The task is to find the strain along [001] under uniaxial stress that gives In2AsP (P-4m2) a mean nearest-neighbour distance of 2.586 Å. The result may differ from the target by 0.001 Å. Each run uses PBEsol in GPAW. Calculations are available only at 0, +1.5, +3 and +4.5 %.

A first calculation at +1.5 % yields 2.576 Å. At this point the value is too low. The relevant fact is that stretching a crystal usually moves its atoms apart. This points to +4.5 % as the next setting. The run gives 2.585 Å. This value is close enough to 2.586 Å. The search ends after two runs.